Calculations with PBEsol in GPAW are used to find, among 9 crystals that contain magnesium, one whose transverse speed of sound equals 3.13 km/s within 0.05 km/s. One candidate is calculated at a time.

The following table gives the known mean atomic mass for all candidates.

| candidate | mean atomic mass (u) |
|---|---|
| MgTiS3 (R-3) | 33.67 |
| Mg4Se3S (P-43m) | 45.77 |
| CaLi4MgSi2 (R3m) | 18.54 |
| Mg4SiGe (P4/nmm) | 32.99 |
| Mg2Ge2SbAs2P (C2) | 62.06 |
| CsMg4P3 (P4/mmm) | 40.38 |
| MgCd2HgSe4 (I-42m) | 95.70 |
| Mg6SiTe2C (Fm-3m) | 44.11 |
| MgZn2Al3Sb3Te3 (Cm) | 82.01 |

Among crystals that contain magnesium, a higher mean atomic mass has mostly gone with a lower transverse speed of sound in earlier results, and the search uses this as a guide.

The first candidate is Mg4Se3S, with a transverse speed of sound of 2.28 km/s. This result is too low. A crystal with a lower mean atomic mass is therefore next. This is CaLi4MgSi2, with a mean atomic mass of 18.54 u. It gives 3.29 km/s. To bring the result down, a crystal with a higher mean atomic mass is chosen, namely Mg4SiGe at 32.99 u, and it yields 4.10 km/s. Against the guiding tendency, the value for Mg4SiGe is further from the target. The search continues, taking this into account, since the mean atomic mass is not decisive on its own. As the result exceeds the target, the next candidate should have a higher mean atomic mass. Mg6SiTe2C, with 44.11 u, yields 3.12 km/s. The search therefore ends with this crystal, having required four runs in total.